**Finding the strain along [110] under uniaxial stress that sets the transverse strain of Si (diamond)**

For Si (diamond), the strain along [110] under uniaxial stress is changed until the transverse strain is -0.42 %, within 0.04 %. All runs are done with PBE in VASP 6.6.1. Only the values -2, -1, +1 and +2 % can be sampled in the calculations.

The search begins at +1 %, which gives -0.20 %.

The value is too high at this point. We moved to +2 %, since a crystal that is stretched in one direction usually shrinks across it. The new value is -0.41 %. This result lies close enough to the target of -0.42 %. The search stops after two runs.